Here we look for a crystal with a density of 6.920 g/cm³, within 0.100 g/cm³, among 17 crystals of space group C2/m. One candidate at a time is calculated with PBE+D3(BJ) using CP2K 2026.2.

The following table shows the mean atomic mass of each candidate, known in advance.

| candidate | mean atomic mass (u) |
|---|---|
| In2Ge2O7 | 44 |
| InSbTe3 | 124 |
| Li2MgGeO4 | 22 |
| BiSbSe3 | 114 |
| Ca4AsPI2 | 65 |
| LiBiI4 | 121 |
| Sb4Te3S3 | 97 |
| Mg2SnBr6 | 72 |
| Mg2As2O7 | 28 |
| ZnSiO3 | 28 |
| K4AgAuBi2 | 110 |
| BiBr3 | 112 |
| LiBiCl4 | 60 |
| Bi4PBrO4 | 101 |
| BiSb3Te6 | 134 |
| CsLuS2O8 | 42 |
| ZnSe3N | 63 |

What do earlier results for crystals of space group C2/m tell us? Mostly, a higher mean atomic mass goes together with a higher density, and we will let this guide the choice.

1. We begin with Li2MgGeO4. Its calculated density is 4.050 g/cm³.
2. This is too low, so a crystal with a higher mean atomic mass is taken next: Sb4Te3S3, with 97 u. It gives 5.612 g/cm³.
3. Because the result is too low, we choose BiSb3Te6, whose mean atomic mass of 134 u is higher. Its result is 6.865 g/cm³.

That value is close enough to the target of 6.920 g/cm³, and this crystal is the one the search was after. It took three runs.